**Adjusting the biaxial strain in the (0001) plane to set the volume per atom of Cr2Se3 (R-3)**

The question here is which biaxial strain in the (0001) plane brings the volume per atom of Cr2Se3 (R-3) to 20.19 Å³ within 0.04 Å³, and we address it with PBE in GPAW 26.7.0. Because the runs could be performed only at -1.2, 0, +1.2 and +2.4 %, the search for the wanted value is restricted to these settings.

A first calculation at 0 % gives 20.47 Å³. The value so far was too high. Because stretching a crystal usually gives it more volume, the next run used −1.2 %, which gave 20.19 Å³. At −1.2 %, the value of 20.19 Å³ satisfies the target of 20.19 Å³, which completes the search in two runs.